We determine the thickness of a film with (110) faces for which the mean nearest-neighbour distance of InN (zinc blende) comes to 2.10 Å, within 0.01 Å, by a sequence of calculations with PET-MAD-S 1.6 in UPET. At settings other than 3.5, 7.1, 10.6 and 14.1 Å, no runs could be done.

The calculation at 14.1 Å serves as a starting point and gives 2.13 Å. Since the search began at an end of the range and the result there is too high, only one side of the range is left to examine. The calculation at 10.6 Å gives 2.12 Å. The last step went in the right direction but not far enough. The next run is at 3.5 Å, further along, and gives 2.04 Å. The runs at 3.5 Å and 10.6 Å lie on either side of the target, and 7.1 Å is chosen between them. The calculation gives 2.10 Å. With this value the tolerance is met, and the search is complete.